We now use VASP and r2SCAN to find out at what biaxial strain in the (001) plane the density of InSb (I-4m2) comes to 7.209 g/cm³, allowing a tolerance of 0.009 g/cm³. Runs are possible at -1, -0.5, 0, +0.5 and +1 %, and at no other settings in between or beyond these.

Our first calculation is at 0 %. The result is 7.121 g/cm³.

With the value currently too low, we can use the fact that stretching a crystal usually lowers its density. This points us to -1 %, which gives 7.210 g/cm³. That falls within the tolerance, and the search is complete.